### Finding the pressure that gives Sn (I4/mmm) a wanted shortest interatomic distance

Question: what pressure gives Sn (I4/mmm) a shortest interatomic distance of 2.693 Å, within 0.007 Å? Runs at several settings with PBEsol in the unnamed code answer it. Possible runs are restricted to the settings 0, 0.3, 0.7, 1.5, 3, 5 and 7.5 GPa.

A first calculation at 0 GPa gives 2.824 Å. The value so far is too high. Since pressure usually brings the atoms closer together, the next setting should lie on the side that corrects this, so the next run uses 0.3 GPa. It gives 2.816 Å. Drawing a straight line through the last two points puts the target near 4.91 GPa. We run at 5 GPa, the closest setting, and get 2.725 Å. A linear estimate through the two latest runs points to about 6.65 GPa. Taking the nearest setting, 7.5 GPa, we obtain 2.690 Å. With this, the target 2.693 Å is met within the tolerance. The search is complete.